We want a birefringence of -0.0512 for CuBC4N4 (P-43m), within 0.0030. The setting to change is the strain along [001] under uniaxial stress. All runs are PBEsol calculations in VASP 6.6.1. The available settings are -4.5, -3, -1.5 and 0 %. Runs at any other setting are not possible.

The first setting is 0 %. It gives 0.0000.

The first run already sat at an end of the range and came out too high. So the search can only move in one direction. We try -1.5 % next. It gives -0.0169.

Fit a straight line to the last two points. It predicts the target at about -4.5 %. So we try -4.5 %, which gives -0.0502.

That is within the tolerance, so the search stops here.